# Screening crystals that contain indium for a target Young's modulus

The task is to find which of 9 crystals that contain indium has a Young's modulus of 128.52 GPa, within 4.00 GPa. The Young's modulus is calculated for one candidate at a time with MACE-MPA-0 in MACE. Earlier calculations provide the volume per atom for the candidates as follows.

| candidate | structure | volume per atom (Å³) |
|---|---|---|
| InN | zinc blende | 16.21 |
| Ga3InN4 | Cm | 12.64 |
| YAlIn2N4 | I-4 | 15.09 |
| ScInO3 | cubic perovskite | 13.72 |
| YGaIn2N4 | Pm | 15.48 |
| Ti4AlInP2 | P-6m2 | 17.43 |
| AlGaInN3 | Cm | 12.59 |
| Al2InCu3O6 | C2/m | 11.55 |
| Na2GaInS4 | I-4 | 25.50 |

Earlier results for crystals that contain indium show that those with a larger volume per atom mostly have a lower Young's modulus. The search uses this to choose the next candidate. The first run, for YGaIn2N4, yields a Young's modulus of 100.33 GPa. The result lies below the target. Next is ScInO3, whose volume per atom of 13.72 Å³ is smaller, and the calculation gives 128.17 GPa. This crystal is the one that was looked for, and the search ends after two runs.